We search 14 crystals that contain mercury for one with an effective hole mass of 0.937 mₑ to within 0.020 mₑ. Candidates are calculated one after another using GLLB-SC in GPAW. The geometries were taken from a preceding relaxation with r2SCAN. Earlier calculations provide the band gap for every candidate. These values are collected below.

| candidate | band gap (eV) |
|---|---|
| Ga2HgS4 (Ama2) | 1.71 |
| ZnHgS2 (P3m1) | 1.06 |
| Zn2Hg2SeS3 (P3m1) | 0.95 |
| CdHgS2 (R3m) | 0.91 |
| Zn2CdHg3Se3S3 (P31m) | 0.81 |
| ZnHgSeS (P3m1) | 0.95 |
| ZnCdHgTe3 (Imm2) | 0.64 |
| ZnHgS2 (P6_3mc) | 1.24 |
| HgPbSe2 (P3m1) | 0.98 |
| Ga2HgSe4 (I-4) | 1.84 |
| ZnCdHgS3 (C2) | 1.64 |
| K2Hg3Ge2S8 (C2) | 2.71 |
| MgHgS2 (R3m) | 1.83 |
| Mg3Hg3SeS5 (P3m1) | 0.90 |

The choice of the next candidate follows a tendency seen in earlier results for crystals that contain mercury, where a larger band gap mostly goes with a larger effective hole mass.

For HgPbSe2, the first candidate, the effective hole mass comes out as 0.630 mₑ. Because this is too low, the search moves to Ga2HgS4, a crystal with a larger band gap of 1.71 eV. Its result is 0.546 mₑ. Against the expected trend, Ga2HgS4 moves the result away from the target, which shows that the band gap is not all that counts. We continue the search. With the result below the target, we continue with K2Hg3Ge2S8, whose band gap is larger at 2.71 eV. It gives 0.945 mₑ. With this result, the crystal sought has been found, after three runs in total.